At which biaxial strain in the (110) plane does the density of BaSrHf2O6 (P4/mmm) reach 7.79 g/cm³? A deviation of 0.01 g/cm³ is allowed. The runs use PBE in Quantum ESPRESSO. The settings at which a calculation may be performed are restricted to -0.8, 0, +0.8 and +1.6 %.

The first result is 7.71 g/cm³. It comes from the run at 0 %. So far the result was too low. It is known that stretching a crystal usually lowers its density. That pointed to -0.8 % as the next setting. The run gave 7.79 g/cm³. The target is 7.79 g/cm³, and this is within the tolerance. We stop here.